Runs in GPAW with PBEsol are used to find the share of Te replaced by S at which the formation energy of Bi4Sb2Te9 (single layer) comes to −0.1501 eV/atom, to within 0.0090 eV/atom. Calculations are limited to 0, 33.3, 55.6, 77.8 and 100 %.

First run at 55.6 %: the result is −0.2139 eV/atom.
That is too low, and one run does not show which way to go. A second run at 100 % gives −0.3333 eV/atom.
A straight line through the last two runs reaches the target at about 32 %. The nearest available setting, 33.3 %, gives −0.1810 eV/atom.
Right direction, too short a step. At 0 %, further on, the value is −0.1469 eV/atom.
The result is within the tolerance. The search is complete after four runs.
An interpolation between the runs gives about 3.1 % for exactly −0.1501 eV/atom.